## Finding the share of Ag replaced by Na at which AgCl (rock salt) reaches a target Young's modulus

I looked for the share of Ag replaced by Na that brings the Young's modulus of AgCl (rock salt) to 29.86 GPa, within 0.80 GPa, using PET-OMAD-S in UPET and trying one setting after another. The settings open to us are 0, 25, 50 and 100 %, and no other values can be run.

My starting point was 0 %, and the result there was 22.80 GPa.

With the first run at the very end of the range and its value too low, there was just one direction left to go. 50 % came next and gave 36.75 GPa.

The last two runs, joined by a straight line, point to about 25 %. I ran the nearest setting available, 25 %, which came out at 30.18 GPa.

Since this lies within the tolerance, the search was complete after three runs.